At which thickness of a film with (101) faces does the minimum direct gap of ZnGa2S4 (I-42m) reach 2.61 eV, within 0.01 eV? r2SCAN calculations in VASP 6.6.1 answer this. Calculations are available only at the following settings: 4.7, 9.3, 14 and 18.6 Å.

Starting at 18.6 Å, the value comes out as 2.35 eV. Since the first run sat at the edge of the available settings and fell short, the next run uses 14 Å from the remaining side. The result is 2.42 eV. Moving further in the same direction, the run at 9.3 Å gives 2.54 eV. The last step fell short of the target, so the search continues to 4.7 Å, which gives 2.62 eV. The target of 2.61 eV is thus met within the tolerance, and the search stops here.